**A target lattice parameter c among crystals of space group P-6m2 that contain chlorine**

Among 8 crystals of space group P-6m2 that contain chlorine, we look for one with a lattice parameter c of 8.38 Å, to within 0.10 Å. Each candidate is calculated in turn with MS2, using GPAW. Each candidate's mean atomic mass is known in advance. Here they are.

```
candidate  mean atomic mass (u)
Be2InN2Cl                 32.72
Ag3BrCl2                  79.07
Na3BrCl2                  36.63
Li3BrCl2                  28.60
Ba2TlPCl2                 96.82
YBe2N2Cl                  28.40
K3BrCl2                   44.68
Be2GaN2Cl                 25.20
```

We are guided by earlier results for crystals of space group P-6m2 that contain chlorine, in which those with a higher mean atomic mass mostly show a larger lattice parameter c. Our first choice is Na3BrCl2. The result is 10.49 Å. Since the value is too high, we pick a candidate with a lower mean atomic mass. That is Be2GaN2Cl, at 25.20 u, which yields 8.06 Å. The straight line through the two most recent results meets the target at a mean atomic mass near 26.71 u. So YBe2N2Cl is next, at 28.40 u, and it gives 8.39 Å. So this is the crystal in question, and no further candidates need to be checked.